## Matching a target longitudinal speed of sound within a set of crystals of space group Cmm2

Which of 10 crystals of space group Cmm2 has a longitudinal speed of sound of 7.195 km/s, within 0.090 km/s? The longitudinal speed of sound is calculated with PET-OMat-S in UPET for one candidate at a time. The table lists the mean atomic mass of each candidate, known beforehand.

```
candidate    mean atomic mass (u)
TaW2Mo                      161.1
ZrFe3Mo3Sn6                  96.8
Fe7NiB4                      41.1
Al2Ga2SbAs3                  67.5
Hf2SiGeO8                    48.8
ZrFe3Mo3Ge6                  75.6
ZrFe3Mo3Si6                  55.0
NbMo                         94.4
Al2Ga2Sb3P                   73.7
W2SiGeO8                     49.7
```

For crystals of space group Cmm2, earlier results indicate that longitudinal speeds of sound mostly fall as mean atomic masses rise. Candidates are chosen accordingly. First candidate: TaW2Mo. Its longitudinal speed of sound is 4.940 km/s. Below target. ZrFe3Mo3Ge6, whose mean atomic mass is lower at 75.6 u, gives 5.779 km/s. That is too low. Next comes a crystal with a lower mean atomic mass: Fe7NiB4, at 41.1 u. It gives 7.183 km/s. This is the crystal that was sought. The search ends.